A wanted density for Fe7NiB4 (Amm2) by adjusting the pressure

At which pressure does the density of Fe7NiB4 (Amm2) reach 7.848 g/cm³, within 0.030 g/cm³? Runs with PBE in the unnamed plane-wave code answer this. The available settings are 0, 2.5, 5 and 10 GPa. No other setting can be run.

At 0 GPa, the first calculation gives 7.591 g/cm³. It is known that pressure raises the density. Because the current value is too low, the next run used 5 GPa and obtained 7.752 g/cm³. By a straight line through the last two runs, the target lies at about 8.0 GPa. Taking the nearest setting, 10 GPa, the result is 7.902 g/cm³. No setting reaches the target. The neighbouring settings 5 GPa and 10 GPa bracket 7.848 g/cm³, but neither result is within the tolerance. The closer one is 10 GPa, at 7.902 g/cm³, and a straight line between the two results would reach the target at about 8.2 GPa.